The target for InB3P4 (P-4m2) is a lattice parameter a of 3.431 Å, within 0.003 Å. The setting to find is the share of P replaced by Se, and r2SCAN calculations in VASP are used for it. The choice is limited to 0, 6.25, 12.5 and 25 %. Settings in between can't be run.

Run one is at 0 % and yields 3.373 Å. We started at the end of the range, and the result came out too low. That leaves settings on one side only. Next is 12.5 %, which gives 3.419 Å. Closer, but not there yet. We continue to 25 % and get 3.432 Å. That matches 3.431 Å within the tolerance, so no more runs are needed. For exactly 3.431 Å, interpolation between the runs gives roughly 24.04 %.